To find which of 11 films that contain cobalt reaches a work function of 4.509 eV within 0.050 eV, the candidates are calculated in turn with LDA in CP2K. The table below lists the mean nearest-neighbour distance of each candidate, taken from earlier calculations.

| candidate | crystal structure | film | mean nearest-neighbour distance (Å) |
|---|---|---|---|
| CoSi2(11-20) | CdI2 type | 7.0 Å | 2.22 |
| CoNiMo2(110) | Pmmm | 6.5 Å | 2.52 |
| ScCo2Sn3(101) | – | 8 Å, Sc at the surface | 2.53 |
| CoNi2Si6(100) | Immm | 5.7 Å | 2.28 |
| LaCoSi(100) | – | 8 Å, Si at the surface | 2.43 |
| CoSbS(100) | Pmn2_1 | 9.1 Å | 2.22 |
| Co2MoB4(100) | Immm | 6.0 Å | 1.89 |
| CaCo2P2(100) | I4/mmm | 3.8 Å | 2.25 |
| CoSn(10-10) | P6/mmm | 6.0 Å | 2.49 |
| CoB(001) | Pnma | 7.8 Å | 1.89 |
| ZnCoAsBr(11-20) | R3m | 3.5 Å | 2.33 |

Previous results for films that contain cobalt point to a common trend, in which candidates with a larger mean nearest-neighbour distance mostly have a smaller work function. This trend is used to pick the next candidate.

1. The first calculation is for CoNi2Si6(100). Its work function comes out as 5.058 eV.
2. Because the value is too high, the search turns to CoSn(10-10), which has a larger mean nearest-neighbour distance (2.49 Å). The calculation gives 4.531 eV.

That meets the target of 4.509 eV within the tolerance, and the search stops after two runs.